Which of 14 crystals of space group Imm2 that contain silicon has a longitudinal speed of sound of 5.949 km/s, within 0.200 km/s? The longitudinal speed of sound is calculated with PET-OMat-S in UPET 0.3.1, one candidate at a time. Listed below is the mean nearest-neighbour distance for each candidate, taken from earlier calculations.

| candidate | mean nearest-neighbour distance (Å) |
|---|---|
| Si3GeSn2 | 2.52 |
| SrEuSiGe3 | 2.71 |
| SrEuSi2Ge2 | 2.66 |
| SiGe4Sn | 2.51 |
| Si2GeSnC2 | 2.07 |
| LaCeAl2Si2 | 2.70 |
| MoSi2C3 | 1.91 |
| SiGe7Sn2 | 2.52 |
| Si2Ge3SnN8 | 1.93 |
| SrEuSi3Ge | 2.62 |
| SiGeSn2 | 2.54 |
| Hf2SiSnO8 | 1.92 |
| CoNiIrSi6 | 2.34 |
| Si5GeC4 | 1.95 |

The choice is guided by earlier results for crystals of space group Imm2 that contain silicon: where the mean nearest-neighbour distance is larger, the longitudinal speed of sound is mostly lower.

The first candidate is SiGeSn2, and its longitudinal speed of sound comes out as 4.343 km/s.

Since the result falls short of the target, CoNiIrSi6 follows, with a smaller mean nearest-neighbour distance of 2.34 Å, and yields 5.973 km/s.

With a result matching 5.949 km/s, this crystal is the one looked for. It took two runs.